The search is among 12 crystals of four elements. The target is an effective hole mass of 1.07 mₑ, within 0.02 mₑ. Calculations are made singly, with r2SCAN+D3(BJ) in GPAW. The crystal structures were relaxed beforehand with PBEsol. This is a different method. Earlier work provides minimum direct gap for each candidate, as listed in the following table.

```
candidate	structure	minimum direct gap (eV)
KAg2PS4	I-42m	1.99
CdHgSeS	P3m1	0.32
AlGaInAs3	P3m1	0.65
CdPbSeS	R3m	1.28
Ga6SbAs3P2	Cm	0.73
AlBAsN	R3m	1.03
Zn2SiGeN4	Pc	3.28
Ga2InAsP2	P3m1	1.08
GaBSbP	P3m1	1.20
AlGa7As5P3	Cm	1.47
ZnCdSeS	P3m1	1.16
Cs2Ge2Br3Cl3	Cm	0.97
```

The choice is guided by earlier results for crystals of four elements. In these, a larger minimum direct gap mostly went with a larger effective hole mass.

A first calculation is made for ZnCdSeS. It gives 0.36 mₑ.

This is too low. So a crystal with a larger minimum direct gap is taken next: Zn2SiGeN4, with 3.28 eV. It gives 1.06 mₑ.

The target of 1.07 mₑ is met by this crystal. The search stops here.